Which biaxial strain in the (111) plane puts the band gap of CaTe (rock salt) at 1.47 eV, allowing 0.01 eV either way? Runs with TPSS in VASP 6.6.1 provide the answer. Runs were possible at a fixed set of values, namely -3, -2, -1 and 0 %.

At -1 %, the first calculation yields 1.55 eV. Too high, then. One point alone does not reveal the direction, so the next run is at 0 %. It returns 1.62 eV. By a linear estimate, the target lies near -2.1 %. The next run uses the closest setting, -2 %. It returns 1.47 eV. This meets the target closely enough, and the search ends.